The task: find, among 14 crystals of two elements, one with a density of 4.7 g/cm³, to within 0.6 g/cm³. Each candidate is calculated separately with PBE in VASP.

We already have the mean atomic mass for all candidates. They are listed here.

| candidate | structure | mean atomic mass (u) |
|---|---|---|
| Y3Ir | Pnma | 114.73 |
| Pt2Se3 | P-3m1 | 125.41 |
| H2Se | antifluorite | 27.00 |
| SiB2 | P6/mmm | 16.57 |
| NiSi2 | P4/mmm | 38.29 |
| Cd3Te5 | Pm-3m | 121.90 |
| Ir2Ru | P-6m2 | 161.84 |
| AuSi2 | I4_1/amd | 84.38 |
| SiCl | rock salt | 31.77 |
| SiB | Cmcm | 19.45 |
| W4N | P-4m2 | 149.87 |
| BP2 | P4_2 | 24.25 |
| Ba3Rh | Cu3Au type | 128.72 |
| Pt3Ir4 | F-43m | 193.45 |

Earlier results for crystals of two elements give a useful rule. A higher mean atomic mass mostly comes with a higher density. So the mean atomic mass guides the choice. For Pt3Ir4, the first candidate, the density is 13.1 g/cm³. Too high. We move to a lower mean atomic mass and pick AuSi2, whose mean atomic mass is 84.38 u. This gives 5.8 g/cm³. The result is above the target. Next: a crystal with a lower mean atomic mass, namely NiSi2 (38.29 u). Result: 4.6 g/cm³. This crystal meets the target of 4.7 g/cm³. The search ends after three runs.